The aim here is to find the pressure at which Ta2SO4 (C2/m) has a lattice parameter c of 5.8431 Å, within 0.0100 Å. The lattice parameter c was calculated with PBEsol in ABINIT. The setting can take only the values 0, 1.5, 3 and 6 GPa, and no other values were available for the calculations.

The search begins at 0 GPa, with a result of 5.9538 Å. At this point the value is too high. It is known that pressure usually shortens the lattice parameters. Following this, we chose 3 GPa, which gives 5.8488 Å. With this, the target of 5.8431 Å is met within the tolerance, and the search is finished after two runs.